## Crystals of space group P-62m that contain nickel screened for a target lattice parameter a

A crystal with a lattice parameter a of 6.864 Å (tolerance 0.030 Å) is sought among 8 crystals of space group P-62m that contain nickel. Each candidate is calculated in turn, using PET-MAD-S 1.6 in UPET.

The candidates are listed with their known mean atomic masses:

```json
[
  {"candidate": "ZrAlNi", "mean atomic mass (u)": 59.0},
  {"candidate": "Ni6Ge2P", "mean atomic mass (u)": 58.7},
  {"candidate": "NiPdAs", "mean atomic mass (u)": 80.0},
  {"candidate": "ZrGaNi", "mean atomic mass (u)": 73.2},
  {"candidate": "Ni6Si2B", "mean atomic mass (u)": 46.6},
  {"candidate": "LiLaNi", "mean atomic mass (u)": 68.2},
  {"candidate": "HfGaNi", "mean atomic mass (u)": 102.3},
  {"candidate": "TiGaNi", "mean atomic mass (u)": 58.8}
]
```

In earlier results for crystals of space group P-62m that contain nickel, the lattice parameter a is mostly larger where the mean atomic mass is higher. This was taken as a guide for the search among crystals of space group P-62m that contain nickel.

For LiLaNi, taken first, the lattice parameter a is found to be 7.200 Å.

This is too high, so a crystal with a lower mean atomic mass is taken next: Ni6Ge2P, with 58.7 u. It gives 6.069 Å.

Linear estimate: mean atomic mass about 65.4 u. The closest remaining candidate is ZrAlNi, at 59.0 u. Result: 6.882 Å.

The crystal sought is therefore this one. No further candidates were examined.